## Finding the pressure that gives Rb3Na2Br5 (I4/mmm) the desired band gap

The aim here is to find the pressure at which the band gap of Rb3Na2Br5 (I4/mmm) reaches 4.05 eV within 0.03 eV, using PBE calculations in the unnamed plane-wave code. Runs are available at 0, 2, 4, 6 and 8 GPa and at no other settings, which means the setting in question can only be one of these.

The initial run is made at 8 GPa and gives 4.48 eV. The first run sat at one end of the available settings, and its value came out too high. That left settings on one side only, so the search moved to 6 GPa, which gave 4.36 eV. A linear estimate from the last two results places the target near 0.8 GPa. The closest setting available is 0 GPa, where the value is 3.80 eV. A straight line through the last two runs reaches the target at about 2.7 GPa, so the nearest available setting, 2 GPa, is taken next and gives 4.05 eV. Since the value is within the tolerance, the search ends at this run, having used four runs in total.